Using UPET 0.3.1 and PET-OMat-S, a series of runs was performed on AlGaIn2S6 (P-6m2) to locate the pressure at which its lattice parameter c equals 15.456 Å within 0.007 Å. The available settings are limited to 0, 0.5, 1 and 2 GPa.

The value obtained at 0 GPa, the starting point, is 15.493 Å. So far the value is too high. It is known that pressure usually shortens the lattice parameters. The search therefore continues with 1 GPa, and the result is 15.419 Å. Fitting a straight line to the two most recent points suggests about 0.50 GPa. The closest setting that can be used is 0.5 GPa, where the result is 15.455 Å. The result is within the tolerance, so no further runs are needed. The search required three runs in total.

For reference, the runs are summarised below in the order of their execution.

| pressure (GPa) | c (Å) |
|---|---|
| 0 | 15.493 |
| 1 | 15.419 |
| 0.5 | 15.455 |